## Finding the pressure that gives ZnSe (zinc blende) a chosen lattice parameter a

The goal is the pressure at which ZnSe (zinc blende) has a lattice parameter a of 5.7076 Å, to within 0.0020 Å. Each run uses PET-OMat-S in UPET. The choice of setting is limited to 0, 0.5, 1 and 1.5 GPa.

We start at 1.5 GPa and get 5.6910 Å. Current value: too low. Because pressure usually shortens the lattice parameters, we move to 0.5 GPa. Result: 5.7231 Å. By a linear estimate, the target lies at about 0.98 GPa. The closest available setting is 1 GPa, and it gives 5.7067 Å. The target is 5.7076 Å, and this result lies within the tolerance. We stop here.